The 9 crystals that contain boron are searched for a transverse speed of sound of 2.9 km/s, within 0.1 km/s, by calculating one candidate at a time with PET-OMat-S in UPET. Earlier calculations provide the mean nearest-neighbour distance of every candidate, listed below.

| candidate | structure | mean nearest-neighbour distance (Å) |
|---|---|---|
| B4SbAsP2 | R3m | 2.0167 |
| La3InB | Pm-3m | 2.8864 |
| GdCoAgB2 | I-4m2 | 2.1982 |
| InBO3 | R-3c | 1.5499 |
| TiTaVB3 | Imm2 | 2.2047 |
| CoPtB2 | P2_1/m | 2.0374 |
| FeCoB2 | Amm2 | 1.9685 |
| Mg3BN3 | P4/mmm | 1.7661 |
| B7Sb2As2P3 | R3m | 2.0453 |

For crystals that contain boron, earlier results link a larger mean nearest-neighbour distance mostly to a lower transverse speed of sound. The search uses this to choose candidates.

The first candidate is B4SbAsP2, with a transverse speed of sound of 5.0 km/s. This is too high, so a crystal with a larger mean nearest-neighbour distance comes next: La3InB, with 2.8864 Å. It gives 1.7 km/s. The result is too low, so TiTaVB3 follows, with a smaller mean nearest-neighbour distance of 2.2047 Å. It yields 3.7 km/s. Mean nearest-neighbour distance of the wanted crystal, as inferred from the results and the search rule: between 2.2047 Å and 2.8864 Å. No untried candidate lies in this range, so the search stops here. The closest value, 3.7 km/s, belongs to TiTaVB3.